For 10 crystals of space group P3m1, the maximum zone-centre phonon frequency without LO shift is calculated with PBE+D3(BJ) in GPAW, candidate by candidate, until one reaches 571.23 cm⁻¹ within 8.00 cm⁻¹.

Values of the mean nearest-neighbour distance, known from earlier calculations, are available for every candidate:

```
candidate	mean nearest-neighbour distance (Å)
Be2BiBr	2.4280
ZrPI	2.6921
Ga2SiTe	2.4930
Mo2SeS3	2.4214
Zn2PI	2.4069
WMoTe2Se2	2.5970
HfAsI	2.7395
ZnBeS2	2.1545
Ga3InSe4	2.5170
Ga4Te3S	2.5269
```

Earlier results for crystals of space group P3m1 show that those with a larger mean nearest-neighbour distance mostly have a lower maximum zone-centre phonon frequency without LO shift. The search uses this to choose the next candidate. The first candidate is Be2BiBr, with a maximum zone-centre phonon frequency without LO shift of 486.75 cm⁻¹. With the value too low, Zn2PI follows, with a smaller mean nearest-neighbour distance of 2.4069 Å. It yields 353.17 cm⁻¹. Against expectation, Zn2PI moves the result away from the target. Since mean nearest-neighbour distance does not account for everything, the search proceeds. To raise the result, the search moves to a smaller mean nearest-neighbour distance, choosing ZnBeS2 (2.1545 Å). Its result is 575.86 cm⁻¹. The value meets the target 571.23 cm⁻¹ within the tolerance, so this crystal is the result of the search.